Setting the pressure to reach a wanted lattice parameter a for FeW (Cmmm)

Here is a search problem. For FeW (Cmmm), at which pressure does the lattice parameter a come to 3.0938 Å within 0.0020 Å? The runs use PBEsol in Quantum ESPRESSO. For this exercise, a calculation can be done at 0, 5, 10 and 15 GPa, but not in between or beyond these values.

At 0 GPa, the first calculation gives 3.1279 Å. So far the result is too high. Here it helps that pressure usually shortens the lattice parameters. Following that, we move to 5 GPa, which gives 3.1165 Å. From the last two results, a straight line suggests about 15.0 GPa. So we try 15 GPa, the nearest available setting. The result is 3.0943 Å. We are within the tolerance now, and the search stops.